Among 10 arsenic-doped crystals that contain phosphorus, one is wanted with a gap between filled and empty levels of 1.14 eV, give or take 0.20 eV. The gap between filled and empty levels comes from PBEsol calculations in GPAW, run for one candidate at a time. The change in volume per atom of each candidate comes from earlier calculations and is collected in the following table.

```
candidate,crystal structure,defect,change in volume (%)
AlGa4P5,R3m,"As-doped, cell of 30 atoms",0.8
ZnGeP2,I-42d,"As-doped, cell of 32 atoms",0.8
CdGeP2,I-42d,"As-doped, cell of 32 atoms",0.8
BPO4,I-4,"As-doped, cell of 30 atoms",1.7
CaCd2P2,P-3m1,"As-doped, cell of 30 atoms",0.7
AlP,zinc blende,"As-doped, cell of 32 atoms",0.7
Na3AlP2,Ibam,"As-doped, cell of 24 atoms",1.0
Zn2PBr,P3m1,"As-doped, cell of 36 atoms",0.8
BP,Imm2,"As-doped, −1.2% biaxial strain in the (110) plane, cell of 32 atoms",0.5
YPO4,I4_1/amd,"As-doped, cell of 36 atoms",1.8
```

Among arsenic-doped crystals that contain phosphorus, a larger change in volume per atom has mostly gone with a larger gap between filled and empty levels in earlier results. That is a useful guide for picking the next candidate.

The first candidate is As-doped Zn2PBr, and its gap between filled and empty levels comes out as 0.00 eV. Too low. Moving to a larger change in volume per atom, the next choice is As-doped BPO4 (1.7 %), which yields 5.38 eV. The last two results, joined by a straight line, suggest a change in volume per atom of about 1.0 %. Next is therefore As-doped Na3AlP2, at 1.0 %, the nearest remaining candidate, giving 1.31 eV. So this is the crystal in question, and the search stops after three runs.